The question is this. At which share of Pt replaced by Zr does the lattice parameter a of PtSi (Pnma) reach 5.6049 Å, within 0.0030 Å? We answer it with calculations using HSE06 in the unnamed code. The choice is restricted. Runs are possible at 0, 6.25, 12.5 and 25 %, and not at values in between.

The search begins at 0 %, and this run gives 5.5966 Å.

The opening run, at one extreme of the settings, fell short of the target. Because of this, only settings on one side are left. We try 6.25 % next and obtain 5.6044 Å.

This is within the tolerance of the target, so the search ends after two runs.